A density of 12.7 g/cm³, within 0.3 g/cm³, is sought among 15 crystals of space group P4/mmm. Candidates are calculated one after another with PBEsol in VASP 6.6.1.

Each candidate's mean atomic mass is known beforehand, as listed below.

| candidate | mean atomic mass (u) |
|---|---|
| CrWS6 | 54 |
| LaSiB12 | 21 |
| Ni4CuAgSb2 | 81 |
| VInPb2O6 | 68 |
| InAu2Sb | 158 |
| Lu2Ga8Co | 88 |
| ZrHfB2 | 73 |
| CsNaPb2Br6 | 105 |
| ZnPd5Se | 97 |
| Al6CoAg4Pt | 71 |
| NiRuGe2 | 76 |
| ScAlIn2O6 | 40 |
| Cu2AgRu | 84 |
| ScAlP2 | 33 |
| MnGeS2 | 48 |

The search was guided by earlier results for crystals of space group P4/mmm. In these, the density is mostly higher where the mean atomic mass is higher.

1. The search starts with LaSiB12. The result is 3.5 g/cm³.
2. The result is too low. The next crystal, CsNaPb2Br6, has a higher mean atomic mass of 105 u. It yields 4.3 g/cm³.
3. This falls short of the target. InAu2Sb is chosen next, since its mean atomic mass of 158 u is higher. The result is 12.6 g/cm³.

The crystal meets the condition. The search took three runs.